We sought, among 10 crystals that contain germanium, a crystal with a minimum direct gap of 2.400 eV to within 0.200 eV. Candidates were calculated one after another with r2SCAN+D3(BJ)-ATM using the unnamed code. The candidates and their previously known mean atomic mass are as follows.

```
candidate          mean atomic mass (u)
NaGe2N3 (Cmc2_1)                  35.05
MgGeSb2 (I-42d)                   85.11
GeO2 (Pbcn)                       34.88
CdGeAs2 (I-42d)                   83.72
Ge3N4 (I-43d)                     39.13
SiGeSn2O8 (I-4m2)                 38.84
Cu2GeS3 (Cc)                      49.32
SiGeN2O (P2_1)                    28.95
SiGe5N8 (Pm)                      35.95
ZrGeO4 (P2/c)                     37.98
```

The choice of candidates was guided by earlier results for crystals that contain germanium, in which a higher mean atomic mass mostly goes with a smaller minimum direct gap.

The calculation for GeO2, taken first, gives 2.882 eV.

Since the result is too high, Ge3N4, whose mean atomic mass is higher at 39.13 u, was calculated next, giving 2.515 eV.

This agrees with the target of 2.400 eV within the tolerance, so this crystal is the one sought, identified after two runs.